At which biaxial strain in the (111) plane the electronic permittivity of BP (zinc blende) reaches 9.152, within 0.001, is determined below by a series of PBE calculations in Quantum ESPRESSO 7.5. The crystal structures had been relaxed beforehand with PBEsol. The available runs are restricted to the settings -4.5, -3, -1.5 and 0 %.

The first run, at 0 %, gives 9.149.

Because the initial run was made at the extreme setting and its value was too low, the search could continue in one direction only. At −3 % the value is 9.181.

Since the results at −3 % and 0 % bracket the target, −1.5 %, which lies between them, is chosen next. It yields 9.151.

With this result the target of 9.152 is met within the tolerance, and the search ends.